This section searches 15 crystals of space group Cmc2_1 that contain sulfur for one whose band gap equals 0.476 eV, allowing a deviation of 0.050 eV. Each candidate is calculated separately in Quantum ESPRESSO 7.5 with PBEsol. For all candidates, the mean atomic mass is known in advance and is given below.

| candidate | mean atomic mass (u) |
|---|---|
| Ag5BiS4 | 87.7 |
| Ba2YGaS5 | 66.0 |
| Ag5SbS4 | 78.9 |
| Ag5AsS4 | 74.3 |
| CsRbS3 | 62.9 |
| Cs2S3 | 72.4 |
| La2SeSO2 | 70.1 |
| Na6ZnSe2S2 | 38.7 |
| ZnCd2S3 | 64.4 |
| Rb2S3 | 53.4 |
| RbKS3 | 44.1 |
| Ag5PS4 | 69.9 |
| Li2SnS3 | 38.1 |
| Ba2InSbS5 | 74.6 |
| Zn3Se2S | 64.4 |

The choice of candidates draws on earlier results for crystals of space group Cmc2_1 that contain sulfur, which indicate that a higher mean atomic mass mostly goes together with a smaller band gap.

For La2SeSO2, the first crystal considered, the band gap comes out as 0.843 eV. This value is too high, so a crystal with a higher mean atomic mass is considered next: Ag5SbS4, whose mean atomic mass is 78.9 u. It gives 0.613 eV. The straight line defined by the last two results reaches the target at a mean atomic mass of approximately 84.1 u. The next calculation is therefore made for Ag5BiS4, whose mean atomic mass of 87.7 u is closest, and gives 0.455 eV. As this value is within the tolerance of the target, the search is concluded, and this crystal is the one sought.